For AlB7N8 (P-6m2), the question is which pressure gives a density of 2.387 g/cm³, to within 0.008 g/cm³. It is answered with r2SCAN+D3(BJ) calculations in VASP. No settings other than 0, 1, 2 and 3 GPa are available for calculation.

At 0 GPa, the first result is 2.267 g/cm³.
So far the value is too low. It is known that pressure raises the density. Accordingly, 1 GPa is tried next and gives 2.334 g/cm³.
Drawing a straight line through the last two results gives about 1.8 GPa, so the next run is at 2 GPa, the nearest setting. It gives 2.387 g/cm³.
The result is close enough to the target, and no further runs are needed.